## Adjusting strain along [100] under uniaxial stress to reach a set transverse strain for Co2SiGe (P2_1)

The strain along [100] under uniaxial stress is sought at which Co2SiGe (P2_1) has a transverse strain of -0.189 % (tolerance 0.050 %). Runs are done with MACE-MPA-0+D3(BJ) in MACE 0.3.16. Only -1.5, -0.75, +0.75 and +1.5 % are available as settings for the runs.

Starting at -0.75 %, the result is 0.231 %.

Status: the value is too high. It is known that a crystal that is stretched in one direction usually shrinks across it. Setting +0.75 % lies on the side this indicates, and its result is -0.223 %.

That meets the target of -0.189 % within the set tolerance, so no further runs are needed.

Interpolation gives approximately +0.638 % for an exact value of -0.189 %.